Finding a crystal among crystals that contain boron that has the wanted formation energy

Question: which of 11 crystals that contain boron reaches a formation energy of -0.419 eV/atom, to within 0.040 eV/atom? Candidates are run one after another with PBE in SIESTA 5.4.2.

Here is the volume per atom for each candidate, taken from earlier calculations.

| candidate | structure | volume per atom (Å³) |
|---|---|---|
| AlB3Sb2N2 | P3m1 | 13.757 |
| NbB2 | P6/mmm | 9.298 |
| B2AsN | R3m | 10.037 |
| BAs | wurtzite | 14.234 |
| AlBSb2 | R3m | 24.566 |
| Ga2B3SbN6 | P3m1 | 9.686 |
| B2PN | Cm | 9.126 |
| BN | wurtzite | 6.003 |
| Ga6BSb7 | R3m | 28.816 |
| GaBSb2 | R3m | 24.408 |
| InB2AsN2 | Cm | 16.928 |

The choice is guided by earlier results for crystals that contain boron, where the formation energy is mostly higher when the volume per atom is larger.

The search begins with BAs, at -0.017 eV/atom. That is too high, so next comes a crystal with a smaller volume per atom: B2PN, at 9.126 Å³. It gives -0.410 eV/atom. This crystal is the one we were after, and the search ends.